### Search for the pressure that yields a target lattice parameter b in LaCuS2 (P2_1/c)

The pressure required for the lattice parameter b of LaCuS2 (P2_1/c) to reach 7.077 Å, within a tolerance of 0.010 Å, is located by a series of PBEsol runs in CP2K 2026.2. Runs could be performed at 0, 4, 8 and 16 GPa only.

At 0 GPa, a value of 7.277 Å is obtained.

The current value was too high. Given that pressure usually shortens the lattice parameters, a run at 4 GPa was carried out, and 7.211 Å was found.

A linear estimate from the last two runs places the target near 12.1 GPa, so the closest available setting, 16 GPa, is used next and yields 7.083 Å.

The target of 7.077 Å is thus met within the tolerance, and no further runs were required.

All runs described above are listed in the table below in the order in which they were performed.

```json
[
  {"pressure (GPa)": 0, "b (Å)": 7.277},
  {"pressure (GPa)": 4, "b (Å)": 7.211},
  {"pressure (GPa)": 16, "b (Å)": 7.083}
]
```